We look for a transverse speed of sound of 6.36 km/s, within 0.07 km/s, among 12 crystals of space group P-4m2. Each candidate is calculated in turn with PET-OMat-S in UPET.

For each candidate, the volume per atom is already available from earlier work. The table lists them.

```
candidate,volume per atom (Å³)
TiV3Mn8,12.0
GeC3,8.7
Mn4GaCo2Si,11.5
InAlSb2,33.2
NiPd2RuGe2,14.7
CdCuS2,21.6
Mg2Co3Ni3C2,10.9
MgMnS2,22.5
InBAs2,20.9
MnCoNi3Pd3,12.9
MnFeCo3Ni3,11.1
GaInP2,23.6
```

For crystals of space group P-4m2, earlier results suggest that volume per atom and transverse speed of sound move in opposite directions: a larger volume per atom usually means a lower transverse speed of sound. This is how the candidates are chosen.

The first candidate is TiV3Mn8, with a transverse speed of sound of 2.84 km/s. The result is too low. We move to a crystal with a smaller volume per atom, GeC3 (8.7 Å³), which gives 6.33 km/s. That matches the target 6.36 km/s within the tolerance, and the search ends after two runs.